Among 11 point defects in crystals that contain oxygen, a crystal with a defect formation energy of -0.945 eV, within 0.200 eV, is sought. Calculations with PET-OMAD-S+D3(BJ) in UPET 0.3.1 are carried out for one candidate after another. Earlier calculations provide the maximum shift of a host atom of every candidate. The values are shown below.

```
candidate   crystal structure                                             defect  max. shift of a host atom (Å)
HfTiO4                P-42_1m                Hf-on-Ti antisite, cell of 24 atoms                          0.110
CaH2CClO3                C2/m                   C interstitial, cell of 33 atoms                          0.792
Cu7AgO4                  P2/m         Cu vacancy (site 4 of 4), cell of 23 atoms                          0.299
SiO2                       P1          O vacancy (site 4 of 8), cell of 23 atoms                          0.444
ZrTi2Pb3O9                 Pm         Pb vacancy (6-fold site), cell of 29 atoms                          0.675
AlGa2InO6                  R3                In-on-Al antisite, cell of 40 atoms                          0.226
Au2O3                    Fdd2                   H interstitial, cell of 31 atoms                          0.083
GeSnO4                   Cmmm                  Li interstitial, cell of 25 atoms                          0.198
Ba3In2SeO5             P4/mmm                  Ba interstitial, cell of 34 atoms                          1.136
ZrHf2TiO8                Pmm2  Zr-on-Hf antisite (site 1 of 2), cell of 24 atoms                          0.025
PbTiO3                   P4mm                       Ti vacancy, cell of 29 atoms                          1.152
```

The choice was guided by earlier results for point defects in crystals that contain oxygen, in which the defect formation energy is mostly higher where the maximum shift of a host atom is larger.

The first candidate is the O vacancy in SiO2, and its defect formation energy comes out as 1.394 eV.

The last value lies above the target. Moving to a smaller maximum shift of a host atom, the Li interstitial in GeSnO4 (0.198 Å) is calculated, and -0.879 eV is obtained.

The target -0.945 eV is thereby met, so this crystal was taken as the one looked for.